## Selection of a crystal from crystals with the half-Heusler structure that contain silicon by its elastic constant C11

Using PET-OMat-S in UPET, we compute the elastic constant C11 of 11 crystals with the half-Heusler structure that contain silicon one by one until a candidate reaches 245 GPa within 8 GPa.

We list the formation energy of all candidates, taken from earlier calculations, in the table below.

\begin{tabular}{lr}
\hline
candidate & formation energy (eV/atom) \\
\hline
GaCuSi & 0.11 \\
VNiSi & -0.36 \\
VIrSi & -0.60 \\
PtSiC & 0.91 \\
KAlSi & 0.39 \\
WMoSi & 0.54 \\
TaIrSi & -0.71 \\
PtWSi & 0.28 \\
NiIrSi & 0.03 \\
CoSiGe & -0.26 \\
VCoSi & -0.54 \\
\hline
\end{tabular}

The choice of candidates follows a trend seen in earlier results for crystals with the half-Heusler structure that contain silicon. In these, a higher formation energy usually comes with a lower elastic constant C11.

We start with PtWSi and obtain an elastic constant C11 of 153 GPa. Since the result is too low, the next candidate has a lower formation energy. VNiSi (−0.36 eV/atom) gives 238 GPa. The calculation for VNiSi gives 238 GPa and thus meets the target.